The question is which strain along [100] under uniaxial stress gives In2Ge2O7 (C2/m) an effective hole mass of 1.04 mₑ, within 0.02 mₑ. It is answered by calculations with PBE, carried out in VASP 6.6.1. Calculations are available only at the following settings: -1.6, -0.8, 0, +0.8 and +1.6 %.

At 0 %, the first run yields 1.17 mₑ.

Too high so far. To find out which way to move, a second run is made at +1.6 %, and it yields 1.03 mₑ.

As this falls within the tolerance, the search is complete.